# Searching crystals of space group I4mm for a target transverse speed of sound

The search covers 10 crystals of space group I4mm. The goal is a transverse speed of sound within 0.070 km/s of 3.816 km/s, computed with MACE-MPA-0 in MACE 0.3.16 for one candidate after another. The volume per atom of every candidate is known from earlier calculations and listed below.

```
candidate   volume per atom (Å³)
InCu2Au2Bi                  19.7
NiCuRu                      12.3
HfTaNbN3                    11.3
TaNbMoC3                    11.1
GdAl3Ni                     18.2
MnFePd                      13.8
HfTiVN3                     10.2
HfNbVN3                     10.7
CoNiPtSi6                   14.2
CaLaAlO4                    12.3
```

Earlier calculations on crystals of space group I4mm show volumes per atom and transverse speeds of sound mostly moving in opposite directions: a larger volume per atom tends to come with a lower transverse speed of sound. The search relies on this.

The first candidate is NiCuRu, with a transverse speed of sound of 2.850 km/s. The result lies below the target. A crystal with a smaller volume per atom comes next, HfTiVN3 (10.2 Å³), and gives 3.768 km/s. The result meets the target, so this crystal ends the search.